# The linear thermal expansion coefficient at 300 K of crystals that contain palladium: selection of a crystal with the wanted value

Among 11 crystals that contain palladium, one with a linear thermal expansion coefficient at 300 K of 13.56 ×10⁻⁶/K within 0.20 ×10⁻⁶/K is searched for. Each candidate is calculated in turn with PET-OMAD-S using UPET. The bulk modulus of each candidate is known from earlier calculations and is listed below.

| candidate | structure | bulk modulus (GPa) |
|---|---|---|
| LiSc3Pd4 | Im-3m | 102.21 |
| PdRu3 | Cu3Au type | 290.19 |
| Ga2Pd | antifluorite | 105.47 |
| TaPd2 | Immm | 215.55 |
| Pd2Si | antifluorite | 173.79 |
| AgPd | P4/mmm | 147.69 |
| Sc2NiPd | Heusler | 111.96 |
| Ca2MgPd2 | Immm | 57.22 |
| PdTe | NiAs type | 108.99 |
| BaPd2 | cubic Laves | 80.90 |
| MgPd3 | Cu3Au type | 147.54 |

Earlier results for crystals that contain palladium show that those with a higher bulk modulus mostly have a smaller linear thermal expansion coefficient at 300 K. This is used to guide the choice of candidates.

1. The first candidate is AgPd, with a linear thermal expansion coefficient at 300 K of 12.77 ×10⁻⁶/K.
2. Too low. A lower bulk modulus is chosen next, that of Sc2NiPd (111.96 GPa), which yields 13.63 ×10⁻⁶/K.

The crystal sought is thus identified after two runs.